I now ask what share of Ba replaced by Ca brings the volume per atom of Ba3BiN (Pm-3m) to 33.40 Å³, allowing a tolerance of 0.50 Å³. To find out, I carried out a series of PBEsol calculations in VASP 6.6.1. The available data are limited to the settings 0, 33.3, 66.7 and 100 %.

At 33.3 %, the starting point, the result is 30.22 Å³. As the value is too low and its dependence on the setting is not yet known, I made a second run at 100 %. It gives 22.81 Å³. Drawing a straight line through the two most recent points, I expect the target at about 5 %. The nearest setting I can use is 0 %, giving 33.52 Å³. With this result inside the tolerance, no further runs are needed. The search took three runs.